Task: find the strain along [0001] under uniaxial stress that brings the density of MoS2 (P6_3/mmc) to 5.04 g/cm³ (tolerance 0.01 g/cm³). Method: PET-OMat-S+D3(BJ), program: UPET 0.3.1. The set of settings for which results can be obtained is limited to 0, +0.75, +1.5 and +2.25 %.

A first calculation at 0 % returns 5.07 g/cm³.

The last result is too high, and stretching a crystal usually lowers its density. Accordingly, +1.5 % is tried next. It yields 5.00 g/cm³.

Fitting a straight line to the last two runs gives roughly +0.64 %. The closest setting is +0.75 %, where the value is 5.03 g/cm³.

The result lies within the tolerance, and the search stops here, after three runs.